**Al2Sn (Immm): adjusting pressure to reach a set density**

At what pressure does Al2Sn (Immm) have a density of 4.87 g/cm³, within 0.01 g/cm³? PET-OMAD-S runs in UPET 0.3.1 are used to find out. Runs are possible only at 0, 1, 2, 3 and 4 GPa.

Run one: 3 GPa, giving 5.01 g/cm³. Because pressure raises the density, a value that is too high calls for a move toward 1 GPa. There the result is 4.87 g/cm³. This lies within the tolerance. Done in two runs.